The target is a longitudinal speed of sound of 2.948 km/s, within 0.100 km/s. The candidates are 12 crystals that contain rubidium. They are calculated one after the other with PBE in VASP. The table lists the mean nearest-neighbour distance of each candidate from earlier calculations.

| candidate | structure | mean nearest-neighbour distance (Å) |
|---|---|---|
| RbPb2PBr2 | P-6m2 | 3.1902 |
| RbLiSO4 | P6_3 | 1.7756 |
| Rb2Na2PBr | P4mm | 3.1127 |
| Rb2NaYF6 | Fm-3m | 2.3922 |
| CsRbCl2 | R-3m | 3.4133 |
| CsRbTiCl6 | F-43m | 2.6586 |
| RbNiF3 | cubic perovskite | 2.2319 |
| Rb2WCl6 | Fm-3m | 2.6586 |
| CsRbHfF6 | P3m1 | 2.2504 |
| Rb2TeBr6 | Fm-3m | 2.9984 |
| RbMg2AgF6 | P4/mmm | 2.1771 |
| Cs2RbGaF6 | Fm-3m | 2.2964 |

For crystals that contain rubidium, mean nearest-neighbour distance and longitudinal speed of sound mostly move in opposite directions in earlier results. A larger mean nearest-neighbour distance thus points to a lower longitudinal speed of sound. This rule is limited to crystals that contain rubidium.

1. The search begins with RbNiF3. The result is 5.158 km/s.
2. This is too high. The next candidate should have a larger mean nearest-neighbour distance. RbPb2PBr2, at 3.1902 Å, gives 2.782 km/s.
3. By a linear estimate, the target corresponds to a mean nearest-neighbour distance of about 3.1232 Å. Among those left, Rb2Na2PBr (3.1127 Å) is closest. The calculation gives 3.001 km/s.

This crystal is the one we were looking for. The search ends after three runs.